## Target mean nearest-neighbour distance of AlRu (CsCl type): scan over biaxial strain in the (001) plane

Calculations with MACE-MPA-0 in MACE were used to find the biaxial strain in the (001) plane giving AlRu (CsCl type) a mean nearest-neighbour distance of 2.606 Å, within 0.002 Å. Only the settings -2, -1, 0, +1 and +2 % were available for the runs.

At +1 %, the first run gave 2.619 Å. The value so far was too high. Since stretching a crystal usually moves its atoms apart, the next run used 0 %, which gave 2.606 Å. The result fell within the tolerance, and no further runs were needed.